At which pressure does the mean nearest-neighbour distance of AlRu (CsCl type) reach 2.5938 Å, within 0.0020 Å? I ran LAK calculations in VASP 6.6.1 to find out. The settings we could run are 0, 3, 6 and 12 GPa. Nothing in between was computed.

First run at 0 GPa: 2.6069 Å. The value so far is too high. Since pressure usually brings the atoms closer together, the next run goes to 3 GPa, which gives 2.5946 Å. Close enough to the target of 2.5938 Å. Done after two runs.